Progress on adjusting strain along [0001] under uniaxial stress to bring the band gap of PtSn2SeS5 (P3m1) to a target value

We want to find the strain along [0001] under uniaxial stress at which the band gap of PtSn2SeS5 (P3m1) comes to 0.357 eV, to within 0.004 eV, using LDA calculations in SIESTA. The crystal structures were relaxed beforehand with PBE+D3(BJ), a different method from the one used for these values. The setup allows runs at -1, -0.5, 0, +0.5 and +1 % only, and nothing in between.

At 0 %, the starting point, the result is 0.331 eV. That is too low, and one run does not tell us which way to go, so we made a second run at -0.5 %. It gives 0.310 eV. Drawing a straight line through the last two results puts the target at roughly +0.62 %. The next run was therefore at +0.5 %, the nearest available setting, and gives 0.358 eV. The run at +0.5 %, giving 0.358 eV, meets the target of 0.357 eV. It took three runs.

All runs mentioned above appear in the table below, in the same order in which they were made.

| strain (%) | band gap (eV) |
|---|---|
| 0 | 0.331 |
| -0.5 | 0.310 |
| 0.5 | 0.358 |